### Log: maximum zone-centre phonon frequency without LO shift of CoAgO2 (R-3m) as a function of strain along [0001] under uniaxial stress

I am searching for the strain along [0001] under uniaxial stress that brings the maximum zone-centre phonon frequency without LO shift of CoAgO2 (R-3m) to 479.08 cm⁻¹, within 4.00 cm⁻¹. Each run is a CHGNet 0.3.0+D3(BJ) calculation in the chgnet package. My runs have to be done at one of -0.75, 0, +0.75 and +1.5 %.

The first run, at 0 %, gives 530.32 cm⁻¹.

The value is above the target. To find out which way to move, I ran +1.5 %, which gives 480.02 cm⁻¹.

This is within tolerance, so the search ends after two runs.